Using LAK in VASP 6.6.1, we look for the strain along [001] under uniaxial stress that brings the band gap of GeO2 (rutile) to 2.66 eV, allowing a tolerance of 0.02 eV. Before these calculations, the crystal structures had been relaxed with PBEsol. No settings other than -3, -2, -1 and 0 % were considered in the runs.

A first calculation at 0 % gives a value of 2.54 eV. Starting from an end setting, the search obtained a value below the target, so only settings on the opposite side remain under consideration. Of these, −1 % is taken next and gives 2.65 eV. With the result now inside the tolerance, the search ends. It required two runs in all.